I am looking for a crystal among 11 crystals that contain gallium whose formation energy is -0.928 eV/atom, give or take 0.090 eV/atom. Each candidate is calculated separately with r2SCAN in the unnamed code.

The table below lists the volume per atom of each candidate from earlier calculations.

```
candidate            volume per atom (Å³)
AlGa5SbP5 (P3m1)                     21.6
YSc2Ga2InN6 (Cm)                     11.6
AlGa3InN5 (R3m)                      12.0
AlGa2In2As5 (I-4m2)                  24.9
ScAlGaBiO6 (R3)                      10.9
YAlGa2O6 (Cm)                        11.5
NaLiGa2Se4 (C222_1)                  25.9
Ta3GaRu2 (P4/mmm)                    16.1
GaIn2Sb3 (P3m1)                      33.1
Ga4PN3 (P3m1)                        13.3
Ga3Pt (Pm-3n)                        15.6
```

Earlier results for crystals that contain gallium show that those with a larger volume per atom mostly have a higher formation energy. I used this to guide the choice.

First run: Ta3GaRu2, giving -0.271 eV/atom. Since the result is above the target, I picked a crystal with a smaller volume per atom: ScAlGaBiO6, at 10.9 Å³. It gives -2.540 eV/atom. A straight line through the last two results puts the target at a volume per atom of about 14.6 Å³. Of the remaining candidates, Ga3Pt comes nearest (15.6 Å³), and it gives -0.244 eV/atom. From the last two runs, a straight line reaches the target at a volume per atom of about 14.2 Å³. I took Ga4PN3 (13.3 Å³), the nearest one left, and got -0.404 eV/atom. That is too high, so the next candidate should have a smaller volume per atom. I chose YSc2Ga2InN6, whose volume per atom is 11.6 Å³. It gives -1.012 eV/atom. That is within tolerance of the target, so this is the crystal the search was for.